The question here is at which thickness of a film with (010) faces the mean nearest-neighbour distance of FeCo (Cmmm) reaches 2.440 Å, within 0.001 Å. We answer it with EAM calculations in LAMMPS. The set of settings that can be run is fixed to 4, 8.1, 12.1 and 16.2 Å.

Our first setting is 8.1 Å, which gives 2.432 Å. That is too low, and one run does not tell us which way to go, so we try 16.2 Å next. It gives 2.440 Å. The run at 16.2 Å gives 2.440 Å, which is close enough to 2.440 Å. That completes the search in two runs.